The aim is to find the share of P replaced by Sb at which InP (zinc blende) has a mean nearest-neighbour distance of 2.55 Å, to within 0.01 Å. Calculations were performed with PBEsol using the unnamed code. Results exist for the settings 0, 25, 50, 75 and 100 % only. Intermediate settings were not computed.

A first calculation at 100 % gives 2.82 Å. A value that is too high at the outermost setting leaves only one direction open. This was the outcome of the first run, and the search continued with 75 %, which gave 2.68 Å. From the last two points, a linear estimate puts the target at roughly 52 %. The nearest setting is 50 %, where the result is 2.64 Å. The direction was correct, but the target was not yet reached. At 25 %, the result is 2.60 Å. Continuing in the same direction, the calculation at 0 % gives 2.55 Å. This is within the tolerance, and the search ends here.